**Choosing the strain along [001] under uniaxial stress that gives Si2GeO6 (C222) its target minimum direct gap**

The minimum direct gap of Si2GeO6 (C222) is to be brought to 4.571 eV, within 0.009 eV, by choosing the strain along [001] under uniaxial stress. Each run is an LDA calculation in Quantum ESPRESSO 7.5. Only -1.5, 0, +1.5 and +3 % may be used as settings for the runs.

At +1.5 % the result is 4.650 eV. Since the result exceeds the target and one run gives no direction, we next try 0 % and obtain 4.710 eV. A linear estimate from the last two runs puts the target near +3.5 %. We take the closest setting, +3 %, and obtain 4.576 eV. That is close enough to the target, so we stop here.

The table below lists every run described above, in the order in which it was carried out.

```
strain (%)	minimum direct gap (eV)
1.5	4.650
0	4.710
3	4.576
```